### Choosing the thickness of a film with (110) faces that gives CuInS2 (I-42d) its target electron affinity

The electron affinity of CuInS2 (I-42d) is to be brought to 4.29 eV, within 0.02 eV, by choosing the thickness of a film with (110) faces. Each run is an r2SCAN calculation in VASP. Restrict the search to 3.9, 5.8, 7.8 and 9.7 Å, since these are the only settings at which runs can be carried out.

Starting at 3.9 Å, the calculation gives 3.81 eV. Since the first run was already at an end of the range and came out too low, all remaining settings lie on one side. 5.8 Å is next and gives 4.12 eV. Not far enough yet. Going on to 9.7 Å gives 4.30 eV. This is within the tolerance of the target, so the search ends here.